**Tuning the volume per atom of Si5Sn (I-4m2) by biaxial strain in the (001) plane**

The task in this entry is to find the biaxial strain in the (001) plane at which the volume per atom of Si5Sn (I-4m2) comes to 21.88 Å³, with a tolerance of 0.08 Å³. I use r2SCAN in GPAW 26.7.0. Calculations can be done at -3, -1.5, 0, +1.5 and +3 % and at no other settings.

I start at +1.5 % and obtain 22.73 Å³. So far the result is too high. It is known that stretching a crystal usually gives it more volume. This points me to -1.5 %, and that run gives 21.90 Å³. This is within the tolerance, so I stop here.